The aim is to find the biaxial strain in its plane at which the mean nearest-neighbour distance of ZrHfSe2S2 (single layer) reaches 2.6071 Å, within 0.0020 Å. Calculations with MACE-MPA-0 in MACE 0.3.16 are used to answer this. Calculations are available only at the settings -2, -1, 0, +1 and +2 %.

At -1 %, the first calculation yields 2.5897 Å. It is established that stretching a crystal usually moves its atoms apart. Since the value so far is too low, the search moved to 0 %, where the calculation gave 2.5983 Å. A linear estimate from the last two results places the target near +1.0 %. The closest setting that can be used is +1 %, and it yields 2.6068 Å. The result falls within the tolerance, which ends the search after three runs.